Among 12 crystals that contain gallium, I looked for one with a transverse speed of sound of 3.286 km/s, within 0.070 km/s, calculating one at a time with PBEsol in VASP 6.6.1. Below is the mean atomic mass of each candidate, which was known beforehand.

| candidate | structure | mean atomic mass (u) |
|---|---|---|
| GaAgSe2 | I-42d | 84 |
| GaF3 | R-3c | 32 |
| AlGaIn2Sb4 | I-42m | 102 |
| GaInB2N4 | I-4 | 33 |
| GaRu2P | P2_1 | 76 |
| Al2GaBAs4 | P-42m | 54 |
| ZnGa2Te4 | I-4 | 102 |
| Al2GaIn3P6 | P3m1 | 54 |
| GaIn3Sb3P | Pm | 101 |
| Al2GaIn2P5 | R3m | 51 |
| Al2GaInO6 | Cm | 33 |
| GaAlAs2 | Pmn2_1 | 62 |

The guide here was a trend from earlier results for crystals that contain gallium, in which a higher mean atomic mass mostly comes with a lower transverse speed of sound.

I started with AlGaIn2Sb4, which gave 2.126 km/s.

The value was below the target. Going to a lower mean atomic mass meant GaAlAs2, at 62 u, which gave 2.987 km/s.

The last two results, joined by a straight line, point to a mean atomic mass of about 48 u. Among those left, Al2GaIn2P5 is closest with 51 u. Its result was 3.261 km/s.

That matches the target of 3.286 km/s, so the search among the crystals ended here after three runs.